### Search among crystals of space group P-3m1 that contain selenium for a given density of states near the Fermi level

Target: a density of states near the Fermi level of 0.23 states/eV per atom within 0.01 states/eV per atom. Candidates: 8 crystals of space group P-3m1 that contain selenium. Calculations: PBE, GPAW, one at a time. Before these calculations, the structures had been relaxed with PBEsol.

Each candidate, with its mean atomic mass, which is already known:

```
candidate,mean atomic mass (u)
GaIn2Se3,89
MgHfCu2Se4,81
Hg3SeS2,124
CaMn2Se3,64
Zn3Se2S,64
Ba2ZrTiSe6,89
Cd3Te2Se,112
MgHfHg2Se4,115
```

For crystals of space group P-3m1 that contain selenium, earlier results indicate that mean atomic mass and density of states near the Fermi level mostly rise together: a higher mean atomic mass usually means a higher density of states near the Fermi level. The next candidate is picked on this basis.

Run 1, GaIn2Se3: 0.39 states/eV per atom. Too high, so a crystal with a lower mean atomic mass is next: CaMn2Se3, with mean atomic mass 64 u. It gives 0.23 states/eV per atom. 0.23 states/eV per atom for CaMn2Se3 is within the tolerance. Search finished after two runs.